# Tuning the lattice parameter c of SnPb2Se3 (P-3m1) through the pressure

At which pressure does the lattice parameter c of SnPb2Se3 (P-3m1) reach 10.487 Å, within 0.010 Å? We answer this with calculations using r2SCAN in the unnamed plane-wave code. Only a fixed set of settings is available. These are 0, 1, 2, 3 and 4 GPa.

The first run is at 4 GPa. It gives 10.382 Å. Our value is too low. It is known that pressure usually shortens the lattice parameters. This points to 3 GPa as the next setting. With 3 GPa, the value is 10.434 Å. Draw a straight line through the last two results. It meets the target near 2.0 GPa. The closest setting we can use is 2 GPa, which gives 10.490 Å. The result agrees with 10.487 Å within the tolerance. The search ends after three runs.